We screen 12 films that contain selenium for an electron affinity of 4.664 eV, with a tolerance of 0.060 eV. Each calculation uses r2SCAN in VASP 6.6.1 and treats a single candidate. Structural relaxation preceded these calculations and used PBEsol. Known values of the band gap, from earlier calculations, are listed for each candidate in the table.

```
candidate          crystal structure                     film  band gap (eV)
Pb2TeSe(11-20)                  R-3m                    8.9 Å           1.20
Mg2SeS(11-20)                   R-3m                    9.4 Å           1.66
AuSe(010)                       C2/m                    7.5 Å           0.00
Cd2HgSe2S(100)                  Imm2                    8.5 Å           1.44
TeSe5(100)                        C2                   10.5 Å           0.98
Cd3Se2S(010)                    Imm2                    6.4 Å           2.03
ZnHgSe2(100)                       –  11 Å, Se at the surface           1.22
Cd2HgTe2Se(11-20)               P3m1                    9.0 Å           1.47
Hf5Se2O8(100)                      –  12 Å, Se at the surface           0.62
Mg5SeS4(11-20)                   R3m                    6.0 Å           3.48
TeSe2(10-11)                       –  10 Å, Se at the surface           0.34
Hg5Se4S(11-20)                   R3m                    8.6 Å           0.84
```

In earlier results for films that contain selenium, a larger band gap usually accompanies a smaller electron affinity. Candidates are chosen with this in mind.

The search begins with AuSe(010). Its electron affinity is 5.045 eV. Since the value is above the target, we try TeSe2(10-11), with a larger band gap of 0.34 eV. This gives 4.810 eV. By a linear estimate, the target corresponds to a band gap of about 0.55 eV. Hf5Se2O8(100), at 0.62 eV, is the nearest remaining choice. It yields 4.934 eV. The result for Hf5Se2O8(100) moved away from the target, against the rule of thumb. The band gap is therefore not the only factor. The search continues. Since the value is above the target, we try Hg5Se4S(11-20), with a larger band gap of 0.84 eV. This gives 4.695 eV. It matches 4.664 eV within the tolerance. The search ends after four runs.